# A target minimum direct gap among crystals of space group R-3m

We want a crystal with a minimum direct gap of 2.27 eV, to within 0.20 eV, from a list of 10 crystals of space group R-3m. The calculations, with r2SCAN+rVV10 in VASP 6.6.1, go one candidate at a time. The atomic positions and cell shapes come from an earlier relaxation with rev-vdW-DF2, a different method from the one used for the values themselves.

Each candidate comes with a known mean atomic mass, as listed here.

```
candidate   mean atomic mass (u)
SnPbI4                     138.9
GeBi2Sb2I2                 141.1
ZnPbS2                      84.2
CdCl2                       61.1
PbSb2Te4                   137.3
HgCl2                       90.5
GeSnI2F2                    80.5
GeSb2Te4                   118.1
ZnCl2                       45.4
Tl2O                       141.6
```

Among crystals of space group R-3m, a higher mean atomic mass has mostly gone together with a smaller minimum direct gap in earlier results, and the search makes use of this.

First in line is ZnCl2, with a result of 4.94 eV. This is too high, so the next candidate should have a higher mean atomic mass: GeSb2Te4, with 118.1 u. It gives 0.23 eV. Joining the last two results with a straight line points to a mean atomic mass near 86.6 u. The closest remaining candidate is ZnPbS2, at 84.2 u, which yields 0.28 eV. Too low, so we move to a lower mean atomic mass. The choice is CdCl2, whose mean atomic mass is 61.1 u, and its result is 4.18 eV. A linear estimate from the two latest results suggests a mean atomic mass of roughly 72.4 u. Among those not yet tried, GeSnI2F2 is nearest, with 80.5 u. Its result is 2.22 eV. The value now falls within the accepted range around the target, so this is the crystal the search was after.